**Selecting crystals of space group P4/mmm by shear modulus**

The target is a shear modulus of 57.18 GPa, within 6.00 GPa, among 15 crystals of space group P4/mmm. Each candidate is calculated in turn with r2SCAN, using VASP 6.6.1.

From earlier calculations, the formation energy of every candidate is already known:

| candidate | formation energy (eV/atom) |
|---|---|
| ZrHfCN | -1.6291 |
| TaAlPb2O6 | -2.4993 |
| KHf2BiO6 | -2.9017 |
| ZrTaSi2 | -0.3766 |
| NiSi | -0.2581 |
| KLaHf2O6 | -3.6487 |
| Cd3BN3 | 0.0453 |
| ScAlN2 | -1.6502 |
| AgInTe2 | -0.2348 |
| TiNbAl2 | -0.4092 |
| NbRh | -0.4597 |
| TaPt | -0.6857 |
| Sn3PbSe2S2 | -0.4404 |
| CuPd2Sn | -0.3564 |
| Mg3BN3 | -1.0379 |

Among crystals of space group P4/mmm, a higher formation energy has mostly gone with a lower shear modulus in earlier results, and the search uses this to choose. The first candidate is ScAlN2, with a shear modulus of 183.83 GPa. Since the result exceeds the target, Cd3BN3 follows, its formation energy being higher at 0.0453 eV/atom. The result is 34.76 GPa. Linear estimate: a formation energy near -0.2097 eV/atom. The closest remaining candidate is AgInTe2, at -0.2348 eV/atom, with a result of 24.37 GPa. AgInTe2 does not follow the rule of thumb: its result lies further from the target. The formation energy is only part of the picture. With the result too low, Mg3BN3 is chosen for its lower formation energy of -1.0379 eV/atom. It returns 59.29 GPa. This is the crystal the search was looking for, found after four runs.